Using PBEsol in GPAW, we calculate the ionisation energy of 12 films that contain barium one after the other until one of them comes within 0.1 eV of 4.4 eV.

We start from results that are already available. Earlier calculations give the following values of band gap for the candidates.

```
candidate	crystal structure	film	band gap (eV)
Ba2LaSbO6(010)	C2/m	6.1 Å	2.01
BaZrS3(11-20)	P3m1	8.9 Å	1.62
BaSeS3(100)	P2_1/m	5.4 Å	1.48
BaBiBrO2(100)	I4mm	8.1 Å	2.07
BaH2(001)	Pnma	11.6 Å	2.40
BaSrSn2S4(010)	–	12 Å, Sr at the surface	1.66
Ba3BrCl5(10-10)	–	14 Å, Br at the surface	4.37
BaSr2O3(10-10)	P-3m1	12.8 Å	0.60
BaNa2S2(11-20)	P-3m1	13.6 Å	2.50
BaAgBi(11-20)	P6_3/mmc	4.9 Å	0.80
BaAl2Te4(100)	I422	4.2 Å	2.05
BaCSNCl(010)	P2_1/m	9.2 Å	3.96
```

For films that contain barium, earlier calculations show that the ionisation energy is mostly higher where the band gap is larger. We made use of this trend when choosing candidates. The first candidate is BaSr2O3(10-10), and its ionisation energy comes out as 2.6 eV. The last result falls short, so we go to BaH2(001), where the band gap is larger (2.40 eV). The calculation gives 3.6 eV. A straight-line estimate through the latest two results gives a band gap of about 3.84 eV. Of the candidates not yet calculated, BaCSNCl(010) lies nearest, at 3.96 eV, and yields 5.7 eV. To bring the value down, we take BaNa2S2(11-20), which has a smaller band gap (2.50 eV). This gives 4.4 eV. This crystal therefore meets the requirement, which completes the search after four runs.